Which pressure gives MgGe2SnO4 (P4mm) a density of 5.05 g/cm³, within 0.05 g/cm³? Runs with rVV10 in the unnamed code settle it. The available settings are 0, 1.5, 3 and 6 GPa, and no others can be run.

At 0 GPa the result is 4.53 g/cm³.

The current value is too low. It is known that pressure raises the density. This points to 1.5 GPa, and the run there gives 4.76 g/cm³.

A linear estimate from the last two runs puts the target near 3.4 GPa. The closest setting, 3 GPa, gives 4.94 g/cm³.

The last step went the right way but not far enough. At 6 GPa, further on, the result is 5.21 g/cm³.

No available setting reaches 5.05 g/cm³ within the tolerance. The results for 3 GPa and 6 GPa, which are neighbours, enclose it. Of these, 3 GPa is closer, giving 4.94 g/cm³. Drawing a straight line between them, the target is met near 4.2 GPa.